The aim is to find the strain along [100] under uniaxial stress at which the volume per atom of Ni8Si7Ge (Pm) reaches 12.048 Å³, within 0.004 Å³. This is determined by calculations with PBEsol in the unnamed plane-wave code. No settings other than 0, +1.5, +3 and +4.5 % are accessible in the calculations.

The first setting tested was +1.5 %, giving 12.020 Å³. Because stretching a crystal usually gives it more volume, a result that is too low indicates on which side the next setting lies. +3 % was therefore run, giving 12.026 Å³. The step was too small. A run further along, at +4.5 %, resulted in 12.049 Å³. The required value of 12.048 Å³ is reproduced within the tolerance. No further settings were tried.